The question to be answered is at which biaxial strain in the (0001) plane the mean nearest-neighbour distance of InAlN2 (P3m1) reaches 1.9856 Å, within 0.0010 Å. It is answered by calculations with SevenNet-l3i5 in SevenNet. It is assumed that runs are possible at -1.6, -0.8, 0, +0.8 and +1.6 % and at no other settings.

A starting value of 1.9737 Å is obtained at 0 %. The next setting is fixed by the observation that stretching a crystal usually moves its atoms apart. As the present value is too low, the run is made at +0.8 %. It gives 1.9794 Å. A straight line through the last two runs reaches the target at about +1.67 %. The nearest available setting is +1.6 %, which gives 1.9850 Å. This is within the tolerance, and the search is ended.